Among 14 crystals that contain germanium, we search for one with a band gap of 5.00 eV, within 0.20 eV, calculating each candidate in turn with HSE06@PBE in GPAW 26.7.0. The structures come from an earlier relaxation with r2SCAN. The mean atomic mass of every candidate is already known, as the table below lists.

```json
[
  {"candidate": "K2GeSnBr6", "structure": "Pm", "mean atomic mass (u)": 74.90},
  {"candidate": "Si4GeSn", "structure": "Imm2", "mean atomic mass (u)": 50.61},
  {"candidate": "GeSnO4", "structure": "P-6m2", "mean atomic mass (u)": 42.56},
  {"candidate": "Si3Ge", "structure": "C2/m", "mean atomic mass (u)": 39.22},
  {"candidate": "SiGeO4", "structure": "Ima2", "mean atomic mass (u)": 27.45},
  {"candidate": "BaGe2O5", "structure": "P-1", "mean atomic mass (u)": 45.32},
  {"candidate": "SiGeO4", "structure": "P321", "mean atomic mass (u)": 27.45},
  {"candidate": "Mg3ZnSi2Ge2O12", "structure": "P1", "mean atomic mass (u)": 26.59},
  {"candidate": "SiGe", "structure": "Pmma", "mean atomic mass (u)": 50.36},
  {"candidate": "Zr3Ge3N8", "structure": "C2", "mean atomic mass (u)": 43.12},
  {"candidate": "GeTe", "structure": "R3m", "mean atomic mass (u)": 100.11},
  {"candidate": "SiGeN2O", "structure": "P2_1", "mean atomic mass (u)": 28.95},
  {"candidate": "MgGeO3", "structure": "R32", "mean atomic mass (u)": 28.99},
  {"candidate": "Si3Ge2PbN8", "structure": "Pm", "mean atomic mass (u)": 39.20}
]
```

Earlier data on crystals that contain germanium suggest that the mean atomic mass and the band gap move apart: a higher mean atomic mass mostly comes with a smaller band gap. The choice of candidates follows this. SiGeN2O goes first, with a band gap of 5.45 eV. That is too high, so we pick a crystal with a higher mean atomic mass: MgGeO3, with 28.99 u. It gives 4.90 eV. This crystal fits the target, and the search finishes after two runs.